Problem: which of 9 crystals of two elements has a mean nearest-neighbour distance of 2.07 Å, to within 0.03 Å? We calculate the mean nearest-neighbour distance with PBE+U in Quantum ESPRESSO 7.5, one candidate at a time.

The table lists the mean atomic mass of the candidates, which is known in advance.

| candidate | structure | mean atomic mass (u) |
|---|---|---|
| TiO2 | rutile | 26.62 |
| ZnO | rock salt | 40.69 |
| CdSe | zinc blende | 95.69 |
| ZnSe | wurtzite | 72.18 |
| ZnSe | zinc blende | 72.18 |
| TiO2 | I4_1/amd | 26.62 |
| ZnO | zinc blende | 40.69 |
| HgSe | zinc blende | 139.78 |
| HfO2 | I4_1/amd | 70.16 |

Among crystals of two elements, a higher mean atomic mass has so far mostly gone with a larger mean nearest-neighbour distance. This guides the choice of the next candidate.

1. The first calculation, for ZnSe (zinc blende), gives 2.49 Å.
2. The value exceeds the target, so TiO2 (rutile), with a lower mean atomic mass of 26.62 u, comes next and gives 1.97 Å.
3. The result is below target, so ZnO (zinc blende), with a higher mean atomic mass of 40.69 u, is next. It gives 2.01 Å.
4. Fitting a straight line to the last two results points to a mean atomic mass of about 61.80 u. The nearest candidate left is HfO2 with 70.16 u, and we find 2.07 Å.

This is the crystal that meets the target of 2.07 Å, so the search is complete.